At which biaxial strain in the (110) plane does the volume per atom of W (bcc) come to 16.25 Å³, within 0.02 Å³? We run PBE calculations in Quantum ESPRESSO 7.5 to find out. We restrict the search to -0.75, 0, +0.75 and +1.5 %, since the setup allows runs at these settings only.

The first run, at 0 %, gives 16.12 Å³. The result so far is too low. Since stretching a crystal usually gives it more volume, the search moves to +1.5 %, which gives 16.39 Å³.

Drawing a straight line through the last two results, we expect the target at about +0.72 %. The closest setting we can use is +0.75 %, which gives 16.25 Å³. This lies within the tolerance, and the search closes after three runs.